**Finding the thickness of a film with (10-10) faces that gives CdTe (wurtzite) a chosen band gap**

In this part I wanted to find out at which thickness of a film with (10-10) faces the band gap of CdTe (wurtzite) reaches 1.382 eV, within 0.040 eV. To answer this I ran calculations with LDA in PySCF. All structures were taken from an earlier relaxation with r2SCAN. Runs were possible only at 4, 7.9, 11.9 and 15.8 Å, so I had to choose from these values.

For a starting point I chose 15.8 Å. This gave 1.058 eV. The starting setting was already at the limit of the range, and the value was too low, so only one direction was left to search. The run with 7.9 Å gave 1.402 eV. The result is within the tolerance, which ended the search after two runs.